**Screening of crystals of space group P4/mmm for a target longitudinal speed of sound**

Which of 15 crystals of space group P4/mmm has a longitudinal speed of sound of 7.0 km/s within 0.1 km/s? To answer this, candidates were calculated one after another using r2SCAN as implemented in the unnamed code. Earlier calculations provide the volume per atom for every candidate. These values are collected in the following table.

```json
[
  {"candidate": "BaCaSn2O6", "volume per atom (Å³)": 13.5},
  {"candidate": "LaSc2S4Br", "volume per atom (Å³)": 29.5},
  {"candidate": "TaAlPt2", "volume per atom (Å³)": 15.2},
  {"candidate": "Sr2GaSbO6", "volume per atom (Å³)": 12.4},
  {"candidate": "NbAl2Ir", "volume per atom (Å³)": 15.2},
  {"candidate": "LaSc2S4I", "volume per atom (Å³)": 30.8},
  {"candidate": "KLaZr2O6", "volume per atom (Å³)": 14.1},
  {"candidate": "Ti2AlCu", "volume per atom (Å³)": 15.0},
  {"candidate": "HfTaNb2C4", "volume per atom (Å³)": 11.5},
  {"candidate": "HfTi3C4", "volume per atom (Å³)": 10.8},
  {"candidate": "LaSc2S4Cl", "volume per atom (Å³)": 28.7},
  {"candidate": "Nb5WMo4", "volume per atom (Å³)": 16.7},
  {"candidate": "GaRh5P", "volume per atom (Å³)": 13.9},
  {"candidate": "HfTiB2", "volume per atom (Å³)": 12.9},
  {"candidate": "TaWSi2Ge2", "volume per atom (Å³)": 14.7}
]
```

Earlier results for crystals of space group P4/mmm show that those with a larger volume per atom mostly have a lower longitudinal speed of sound, and this trend was used to guide the choice of candidates.

1. For TaAlPt2, taken first, the result is 4.4 km/s.
2. The value lies below the target. The next candidate, HfTi3C4, has a smaller volume per atom of 10.8 Å³ and yields 8.4 km/s.
3. From the last two results, a linear estimate gives a volume per atom of approximately 12.3 Å³. Among the candidates not yet calculated, Sr2GaSbO6 (12.4 Å³) is nearest, and its value is 7.0 km/s.

The search thus ends with this crystal, whose value agrees with the target of 7.0 km/s within the tolerance.